## Finding the thickness of a film with (110) faces that gives AlP (zinc blende) a target minimum direct gap

At which thickness of a film with (110) faces does the minimum direct gap of AlP (zinc blende) come to 2.48 eV, within 0.04 eV? This was determined from revPBE+D3(BJ) calculations in CP2K 2026.2. Prior to these calculations, the geometries were relaxed using another method, PBEsol. Only a fixed set of settings can be used for the runs, namely 3.9, 7.7, 11.6 and 15.5 Å.

Starting at 15.5 Å, the result is 1.70 eV. 7.7 Å was taken next, giving 1.84 eV. This follows because the first run, made at an extreme setting, was too low, so only settings on one side were left. The change was in the right direction but too small, so the next run was made further on, at 3.9 Å. This gives 2.48 eV. With this, the tolerance is satisfied and the search was stopped.